Among 10 crystals that contain zinc, which one reaches a shear modulus of 76.24 GPa, to within 1.00 GPa? Candidates are calculated one by one with PET-MAD-S 1.6 in UPET.

The following table shows the volume per atom of the candidates, as obtained in earlier calculations.

| candidate | structure | volume per atom (Å³) |
|---|---|---|
| Zn3SnTe4 | Pm-3m | 25.7 |
| ZnCdSe2 | P3m1 | 25.7 |
| Zr10ZnCdPb6 | P-31m | 22.5 |
| Zn2Cd2SeS3 | P3m1 | 23.2 |
| ZnSnSeS | P4/mmm | 21.7 |
| ZnO | rock salt | 9.7 |
| ZnSnTe2 | P4/mmm | 27.9 |
| MgZn2Cd3S6 | P3m1 | 22.9 |
| Na6ZnCd2 | C2/m | 28.5 |
| ZnS2 | Pa-3 | 17.5 |

Earlier results for crystals that contain zinc show that those with a larger volume per atom mostly have a lower shear modulus. This guides the choice of the next candidate.

1. The calculation for ZnS2, the first candidate, gives 39.27 GPa.
2. The result is below the target. I turn to a crystal with a smaller volume per atom, ZnO (9.7 Å³), which gives 75.55 GPa.

That matches the target of 76.24 GPa, and the search stops after two runs.